On the pressure at which GaCuSeO (R3m) attains a prescribed density

The question is at which pressure the density of GaCuSeO (R3m) reaches 6.136 g/cm³, to within 0.020 g/cm³. Calculations with SIESTA at the WC level are used to answer it. Calculations are, however, available only at 0, 1.5, 3 and 6 GPa, so the answer must be drawn from these settings alone.

At 3 GPa, the calculation yields 5.972 g/cm³.

Because pressure raises the density, a value that is too low indicates which side of the range to explore. The next run, at 6 GPa, yields 6.144 g/cm³.

The target of 6.136 g/cm³ is thereby met to within the tolerance, and the search stops here.

An interpolation between the calculated points puts the exact value of 6.136 g/cm³ at roughly 5.86 GPa.